Which of these 11 crystals of space group Pm has an effective electron mass of 0.733 mₑ, within 0.020 mₑ? We'll check them one by one, using r2SCAN in the unnamed plane-wave code. The geometries here were relaxed with PBEsol first. These calculations used them as they were. Each candidate has a known minimum direct gap from earlier calculations. They are listed below.

<table>
<tr><th>candidate</th><th>minimum direct gap (eV)</th></tr>
<tr><td>BaCaZr2O6</td><td>4.063</td></tr>
<tr><td>BaCaTi2O6</td><td>2.737</td></tr>
<tr><td>Mg3CdO4</td><td>2.303</td></tr>
<tr><td>HfSn2N4</td><td>1.133</td></tr>
<tr><td>Li4Mg2SiGeO8</td><td>5.035</td></tr>
<tr><td>BaCaSn2O6</td><td>2.176</td></tr>
<tr><td>BaCaHf2O6</td><td>4.396</td></tr>
<tr><td>HfSi3Ge2N8</td><td>3.161</td></tr>
<tr><td>ZrSn2N4</td><td>1.156</td></tr>
<tr><td>La2LuAlO6</td><td>3.833</td></tr>
<tr><td>WSiO5</td><td>3.005</td></tr>
</table>

Earlier results for crystals of space group Pm show a pattern. Those with a larger minimum direct gap mostly have a larger effective electron mass. We use that to pick the next candidate.

We start with HfSn2N4. Its effective electron mass comes out at 0.243 mₑ. Too low. So next we want a larger minimum direct gap. That's BaCaSn2O6, at 2.176 eV. It gives 0.223 mₑ. The result for BaCaSn2O6 moved away from the target. That goes against the rule of thumb. So the minimum direct gap isn't all that counts. We keep going. Since the result is too low, the next candidate has a larger minimum direct gap. This is WSiO5, at 3.005 eV, and it gives 2.415 mₑ. A linear estimate from the last two results says: minimum direct gap near 2.369 eV. The nearest candidate left is Mg3CdO4, with 2.303 eV. Result: 0.328 mₑ. From the last two points, a straight line gives a minimum direct gap of roughly 2.439 eV. BaCaTi2O6 is closest among the rest, at 2.737 eV. We get 0.729 mₑ. Good. This is the crystal we wanted.